The search covers 10 crystals of three elements, looking for a degree of spin polarisation near the Fermi level of 75 % with a tolerance of 2 %. Each candidate is calculated separately with v2-sregTM in VASP. Geometries come from a separate, earlier relaxation with PBEsol.

The table gives the known mean atomic mass of every candidate.

```
candidate	mean atomic mass (u)
MnPtGe (P6_3/mmc)	107.5
Al2Fe4Co (R-3m)	48.0
MnAlCo2 (Heusler)	49.9
Fe6CoGe (P4/mmm)	58.3
Fe6PtGe (P4/mmm)	75.3
MnCoGe (P6_3/mmc)	62.2
Fe2SiGe (P2_1)	53.1
Mn2SiGe (P2_1)	52.6
SrNiO2 (P4/mmm)	44.6
SrCrO2 (P4/mmm)	42.9
```

For crystals of three elements, earlier results link a higher mean atomic mass with a lower degree of spin polarisation near the Fermi level in most cases, which indicates where to look next.

MnAlCo2 comes first and gives 87 %. The value is too high, which points to a higher mean atomic mass. The next candidate, Fe6CoGe at 58.3 u, gives 42 %. Joining the last two points by a straight line gives about 52.1 u as the mean atomic mass for the target. Among those left, Mn2SiGe at 52.6 u is nearest, with a result of 76 %. This crystal meets the target of 75 %, so the search ends after three runs.